I search 9 crystals that contain aluminium for a formation energy of -0.280 eV/atom, within 0.050 eV/atom. Each candidate gets its own PBEsol calculation in VASP.

We already have the volume per atom for every candidate from earlier calculations. They are:

```
candidate	volume per atom (Å³)
Al2GaInSb2P2 (Cm)	25.563
Al4SbP2N (Pmm2)	18.721
YAlPd (P-62m)	19.349
Al2Co2Cu (P3m1)	12.845
YAl3InN5 (Imm2)	10.425
ZnAl2Ga2CdO8 (Imm2)	10.506
Sc2Al3BN6 (Cm)	10.695
Y2AlBN4 (Pm)	11.107
HfZnAl2N4 (Pm)	11.842
```

The choice follows a trend from earlier results for crystals that contain aluminium: a larger volume per atom mostly comes with a higher formation energy.

ZnAl2Ga2CdO8 goes first, at -2.206 eV/atom. The value is too low. Next is Al2GaInSb2P2, with a larger volume per atom of 25.563 Å³, and it gives -0.173 eV/atom. That is too high, so I take a crystal with a smaller volume per atom next: YAlPd, whose volume per atom is 19.349 Å³. It gives -0.885 eV/atom. The search stops here. Going by the results and the rule that guides the search, the crystal we want has a volume per atom from 19.349 Å³ to 25.563 Å³. No remaining candidate falls there, and the nearest value I find is -0.173 eV/atom, for Al2GaInSb2P2.